### Finding the biaxial strain in its plane that gives GaSe (single layer) a chosen maximum zone-centre phonon frequency without LO shift

The task: find the biaxial strain in its plane at which GaSe (single layer) has a maximum zone-centre phonon frequency without LO shift of 275 cm⁻¹, within 1 cm⁻¹. We calculate with MACE-MPA-0 in MACE. Here the calculation accepts only a few settings, namely -0.8, 0, +0.8 and +1.6 %.

At 0 %, our first run yields 281 cm⁻¹. Too high. With only one run we lack a direction, so we calculate at +0.8 % and find 278 cm⁻¹. If we draw a straight line through the last two results, it hits the target near +1.60 %. At +1.6 %, the nearest setting, we obtain 275 cm⁻¹. This is within the tolerance, so the search stops here.